It is to be determined at which pressure the volume per atom of Pb4TeSe2S (Pmm2) is 27.80 Å³, with a tolerance of 0.10 Å³. PBEsol calculations in Quantum ESPRESSO are used for this. Calculations can be carried out only at the following settings: 0, 1.5, 3 and 4.5 GPa.

A first run was made at 1.5 GPa, giving 28.24 Å³.

Because pressure lowers the volume per atom, a value that is too high indicates on which side the next setting should lie. The run is therefore made with 3 GPa. It gives 27.51 Å³.

Neither 1.5 GPa nor 3 GPa gives a result within the tolerance, although the target of 27.80 Å³ lies between their results and no setting exists between them. The setting 3 GPa comes closest, with 27.51 Å³. A linear estimate puts the target at about 2.4 GPa.